**The biaxial strain in the (0001) plane at which GaAlAs2 (P3m1) reaches a target density**

The question here is which biaxial strain in the (0001) plane gives GaAlAs2 (P3m1) a density of 4.39 g/cm³, to within 0.01 g/cm³. Calculations with PBEsol, run in GPAW, are used to answer it. Within this protocol, a run can be made at each of -2, -1, 0, +1 and +2 %, and at no setting outside this list.

The first run, at 0 %, gives 4.45 g/cm³. Because stretching a crystal usually lowers its density, a result that is too high tells us which side to search next. The protocol takes +2 % and obtains 4.32 g/cm³. The last two runs, joined by a straight line, point to roughly +0.9 %. The closest setting that can be used is +1 %, and it yields 4.38 g/cm³. The deviation from the target is now within the tolerance. The search therefore ends after three runs.